Using MS2 in VASP, we calculate the volume per atom of 14 crystals of space group R3m one at a time until one comes to 23.45 Å³, within 0.70 Å³.

The candidates and their known mean atomic masses are as follows.

| candidate | mean atomic mass (u) |
|---|---|
| Ga2AsP | 61 |
| ScAl2Ga2N5 | 31 |
| GaAlN2 | 31 |
| Tl3AsSe3 | 132 |
| AlBAs2 | 47 |
| ScInN2 | 47 |
| In2AsP | 84 |
| ZnSe | 72 |
| ZnS | 49 |
| In2SbAs | 107 |
| YGaN2 | 47 |
| InGaZnO4 | 45 |
| Al2AsP | 40 |
| TiNbGeC | 56 |

Earlier results for crystals of space group R3m show that those with a higher mean atomic mass mostly have a larger volume per atom. This guides the choice of the next candidate. Our first choice is ScAl2Ga2N5. Its volume per atom is 11.51 Å³. Too low. The next candidate, In2AsP, has a higher mean atomic mass (84 u) and gives 26.98 Å³. A linear estimate based on the last two results suggests a mean atomic mass of about 72 u. We therefore calculate ZnSe, whose mean atomic mass of 72 u is the nearest remaining, and find 22.53 Å³. There is no match, then. According to both the search rule and the results in hand, the crystal we want ought to have a mean atomic mass somewhere between 72 u and 84 u. None of the untried candidates lies between those values. Of everything computed, ZnSe came closest, at 22.53 Å³.